For SrF2 (fluorite), I'm looking for the biaxial strain in the (110) plane that gives a strain normal to the plane of -0.743 % ± 0.100 %, using PBEsol in Quantum ESPRESSO 7.5. For this check, the available settings are -1.6, -0.8, +0.8 and +1.6 %, so the answer has to come from one of those.

Starting point -1.6 %, result 1.394 %. The value so far is too high. Since a crystal that is stretched in a plane usually gets thinner across it, the next run goes to -0.8 %, which gives 0.692 %. The last two runs, joined by a straight line, hit the target at roughly +0.84 %. +0.8 % is the nearest setting I can use, and it gives -0.676 %. This one is inside the tolerance, and the search ends with three runs.